The task is to find, among 11 sheets that contain sulfur, a crystal whose electron affinity is 3.651 eV, allowing a deviation of 0.070 eV. We calculate the candidates one after another with HSEsol in VASP 6.6.1. Before these calculations were made, the structures were relaxed with PBE+D3(BJ).

Earlier calculations have already given the band gap of every candidate. These values are collected in the following table.

| candidate | form | band gap (eV) |
|---|---|---|
| GaS | single layer | 3.29 |
| TaReS4 | single layer | 1.90 |
| GaInS2 | 2 layers | 2.41 |
| ZrSnS4 | single layer | 1.01 |
| HfTiS4 | single layer | 1.09 |
| BiSbS3 | 2 layers | 1.34 |
| WS2 | parallel, S over S | 2.25 |
| ZrHfS4 | single layer | 1.83 |
| MoS2 | turned 180°, S over Mo | 1.79 |
| SnS2 | 3 layers | 2.06 |
| Bi2S2O | 2 layers | 0.88 |

For sheets that contain sulfur, earlier results suggest a simple rule: where the band gap is larger, the electron affinity is mostly smaller. We let this rule guide the search. For the first run we choose ZrSnS4, and obtain 6.181 eV. The result exceeds the target. Following the rule of thumb, we move to a larger band gap and calculate GaS, whose band gap is 3.29 eV. The result is 3.623 eV. This crystal therefore meets the target of 3.651 eV, and the search is complete. It took two runs.